Choosing among crystals that contain aluminium by band gap

In this exercise, the band gap of 10 crystals that contain aluminium is calculated one candidate at a time, using PBE in GPAW, until one comes within 0.08 eV of 2.06 eV. Each crystal structure was first relaxed with PBEsol, and the calculations were then performed on the relaxed structures.

Each candidate is listed below together with its mean atomic mass, which is known in advance.

| candidate | structure | mean atomic mass (u) |
|---|---|---|
| Al2Ga3P5 | Imm2 | 42 |
| Al2CuPt | P2_1 | 78 |
| ScAlN2 | P-4m2 | 25 |
| ScAl2As3 | P-6m2 | 54 |
| TiTaAl3Co | Amm2 | 61 |
| AlGaInSb3 | P3m1 | 96 |
| AlGa3In2P6 | Cm | 54 |
| La2YAl3O9 | Cmmm | 39 |
| Al3Cu2AgO6 | C2/m | 34 |
| AlGaFePd | P4mm | 65 |

Previous work on crystals that contain aluminium shows that a higher mean atomic mass mostly comes with a smaller band gap, which gives us a sensible order in which to try the candidates. First, ScAl2As3 is calculated, giving a band gap of 0.00 eV. The result is below the target, so we move to a crystal with a lower mean atomic mass. We choose ScAlN2 (25 u), which gives 2.12 eV. That is within the tolerance, so the search ends here after two runs.